## Finding the strain along [010] under uniaxial stress that gives HfO2 (Pca2_1) its target density

At which strain along [010] under uniaxial stress does the density of HfO2 (Pca2_1) hit 10.68 g/cm³, within 0.01 g/cm³? We find out by running PBEsol calculations in Quantum ESPRESSO. We can run the calculations at -3, -2, -1 and 0 % and at no other settings.

Starting point: 0 %, which gives 10.58 g/cm³. So far the result is too low. We know that stretching a crystal usually lowers its density, so that points to -2 % as the next setting. It gives 10.68 g/cm³. That is inside the tolerance, so the search stops here after two runs.